This section seeks the strain along [0001] under uniaxial stress that brings the mean nearest-neighbour distance of HfTaVC3 (P-3m1) to 2.1877 Å within 0.0005 Å, using a series of PET-OMat-S calculations in UPET 0.3.1. The set of settings at which calculations were possible is limited to -1.6, -0.8, 0, +0.8 and +1.6 %.

At 0 %, the initial run yields 2.1926 Å. At this stage the result is too high. It is known that stretching a crystal usually moves its atoms apart, and the search therefore moves to −0.8 %. This setting gives 2.1899 Å. The last two results, joined by a straight line, indicate a setting of about −1.45 %. The next run uses the closest available value, −1.6 %, and gives 2.1876 Å. This value meets the target of 2.1877 Å within the tolerance, so no further runs are required.